# Finding the thickness of a hydrogen-capped film with (110) faces that gives SiC (zinc blende) a chosen electron affinity

Task: find the thickness of a hydrogen-capped film with (110) faces that gives SiC (zinc blende) an electron affinity of 3.04 eV, within 0.01 eV. The answer comes from optB88-vdW calculations done in CP2K. The crystal structures were relaxed beforehand with PBE. Only 6.2, 7.8, 9.3 and 10.9 Å are possible as settings for the runs.

The first run, at 6.2 Å, gives 2.72 eV. An end setting was tried first, and the value it gave lies below the target. The remaining candidates are therefore all on one side. 9.3 Å is next and yields 3.07 eV.

Since the target falls between the values at 6.2 Å and 9.3 Å, the next setting is 7.8 Å. It gives 3.04 eV. That lies within the tolerance around the target of 3.04 eV. The search stops here.